This search asks which biaxial strain in the (001) plane gives NaLi4Ag3S4 (P-43m) a volume per atom of 18.56 Å³, within 0.01 Å³. The calculations are done with CHGNet 0.3.0 in the chgnet package. Runs can be done at -1, 0, +1 and +2 %, but not at any setting in between or beyond.

Our starting point is +1 %, which gives 18.66 Å³. So far the value is too high. Since stretching a crystal usually gives it more volume, the next setting to try is −1 %, which gives 18.47 Å³.

From a straight line through the two latest results, the target should be reached at about −0.1 %. Running at 0 %, the nearest option, gives 18.56 Å³. That is close enough to the target of 18.56 Å³, so the search ends after three runs.